**Maximum zone-centre phonon frequency without LO shift among crystals that contain zirconium**

We look for a maximum zone-centre phonon frequency without LO shift of 424.73 cm⁻¹, within 30.00 cm⁻¹, among 16 crystals that contain zirconium. Each candidate gets its own MACE-MPA-0 calculation in MACE. The table lists the mean nearest-neighbour distance of each candidate from earlier calculations.

| candidate | mean nearest-neighbour distance (Å) |
|---|---|
| Zr3N (R-3c) | 2.2662 |
| BaCaZrHfO6 (Pmmm) | 2.2528 |
| BaZr2PbO6 (Pmm2) | 2.2154 |
| ZrSiO4 (F-43m) | 1.6922 |
| ZrSi2Ge3N8 (Pm) | 1.8027 |
| ZrNbCo4Si4 (C2/m) | 2.3350 |
| Zr3C2N (P-3m1) | 2.3239 |
| Zr3Sn (Pm-3n) | 2.8805 |
| ZrZnSi (P-62m) | 2.5921 |
| ZrTeH2O6 (R-3) | 1.5911 |
| ZrTaAlC (P-6m2) | 2.3892 |
| BaSrZr2O6 (Pm) | 2.2389 |
| Zr2VN (P6_3/mmc) | 2.4226 |
| Zr2InCoAu (Cmmm) | 2.6901 |
| ZrPtSiP (P4/nmm) | 2.6237 |
| ZrZn4Bi2P2 (P4/mmm) | 2.5718 |

We rely on a trend seen in crystals that contain zirconium. There, the maximum zone-centre phonon frequency without LO shift is mostly lower when the mean nearest-neighbour distance is larger. The trend applies only to crystals that contain zirconium.

The search begins with ZrSi2Ge3N8. The result is 814.23 cm⁻¹. Since the result is too high, the next choice is Zr3N, with a larger mean nearest-neighbour distance of 2.2662 Å. The calculation gives 470.92 cm⁻¹. By a linear estimate, the target corresponds to a mean nearest-neighbour distance of about 2.3286 Å. Among those left, Zr3C2N (2.3239 Å) is closest. The calculation gives 591.11 cm⁻¹. Contrary to the rule of thumb, Zr3C2N moved the result away from the target. The mean nearest-neighbour distance does not account for everything. More candidates follow. Since the result is too high, the next choice is ZrZn4Bi2P2, with a larger mean nearest-neighbour distance of 2.5718 Å. The calculation gives 311.76 cm⁻¹. Drawing a straight line through the last two points gives a mean nearest-neighbour distance near 2.4715 Å. Zr2VN, at 2.4226 Å, is the nearest remaining choice. It yields 414.20 cm⁻¹. Its result lies within the tolerance of the target value, 424.73 cm⁻¹. This crystal is the one sought.